Our question concerns BaSrHfTiO6 (Pmmm): what strain along [001] under uniaxial stress brings its transverse strain to 0.20 %, give or take 0.04 %? To find out, we run MACE-MPA-0 calculations in MACE 0.3.16. The calculations in this exercise can only be run at the following settings: -1.5, -0.75, +0.75 and +1.5 %.

The first calculation, at +0.75 %, yields −0.18 %. Our current result is too low, and we know that a crystal that is stretched in one direction usually shrinks across it. This tells us which side of the range to search, and the next run, with −1.5 %, gives 0.38 %. Fitting a straight line through the last two runs, we expect the target at about −0.78 %, so the next run is at −0.75 %, the nearest possible setting. It gives 0.19 %. Since the value now falls within the tolerance, no further runs are needed, and the search finishes after three runs.